Among 16 crystals that contain magnesium, I looked for one with a band gap of 3.99 eV within 0.20 eV, calculating the band gap with PBEsol in VASP for one candidate at a time. The mean nearest-neighbour distance of every candidate is known from earlier calculations and is given in the following table.

| candidate | mean nearest-neighbour distance (Å) |
|---|---|
| Mg4CdO5 (I-4m2) | 2.001 |
| RbMgHBr2 (Pmmm) | 2.557 |
| Mg2TeS (I-42d) | 2.543 |
| MgTaPt2 (P4/mmm) | 2.782 |
| Mg3Hg2Te3S2 (Cm) | 2.648 |
| Mg5HgSe2S4 (P3m1) | 2.474 |
| MgZn2CdO4 (Amm2) | 1.989 |
| CaMg2C3N6 (C2/m) | 1.493 |
| Mg3MnO4 (Pm-3m) | 2.131 |
| Mg4GaCuO6 (P2/m) | 2.002 |
| MgZnCdTeSe2 (Cmc2_1) | 2.547 |
| MgPt (WC type) | 2.709 |
| MgMoH2O5 (P-1) | 1.536 |
| MgCdTe2 (P-6m2) | 2.979 |
| La2MgPb (P6_3/mmc) | 3.011 |
| LiMgF3 (cubic perovskite) | 2.091 |

Earlier results for crystals that contain magnesium show that those with a larger mean nearest-neighbour distance mostly have a smaller band gap. I used this trend to guide the choice of candidates.

My first calculation was for LiMgF3, giving 5.91 eV. Since the result is above the target, the next candidate was RbMgHBr2, with a larger mean nearest-neighbour distance of 2.557 Å. This gave 3.90 eV. This crystal is therefore the one I was looking for.